Finding a crystal with a set elastic constant C11 among crystals of three elements

Which of 16 crystals of three elements has an elastic constant C11 of 340.59 GPa, within 10.00 GPa? I calculate the elastic constant C11 one candidate at a time with MACE-MPA-0 in MACE.

I start from the volumes per atom of the candidates, which earlier calculations provide:

```
candidate,structure,volume per atom (Å³)
NbSi4C5,P3m1,11.362
Sb2CS,P6_3/mmc,19.134
Ag3Ir3Sb2,P4mm,17.735
HfV2Co2,I4/mmm,14.358
LiAg3O2,R-3m,17.172
NbAlN,P31m,12.168
YB5C,P4mm,9.625
KAg3O2,P-3m1,23.491
ZrVAl6,P4/mmm,15.874
Na6GeSe,P-6m2,27.139
Al5Sb2As3,R3m,25.678
IrMoSi,half-Heusler,16.802
Fe2PtRu,P4/mmm,13.798
TaNbB2,R-3m,12.203
Ti4NbRu5,P4/m,14.846
AgAuPb4,I422,26.880
```

I rely on a trend from earlier results for crystals of three elements: those whose volume per atom is larger mostly have an elastic constant C11 that is lower. The search begins with Sb2CS, with an elastic constant C11 of 118.06 GPa. That is too low, so I turn to a crystal with a smaller volume per atom: NbSi4C5, at 11.362 Å³. It gives 356.01 GPa. A straight line through the last two results puts the target at a volume per atom of about 11.866 Å³. Of those left, NbAlN comes nearest (12.168 Å³), and it gives 348.65 GPa. That puts it within the tolerance of the target, so this is the crystal sought, found after three runs.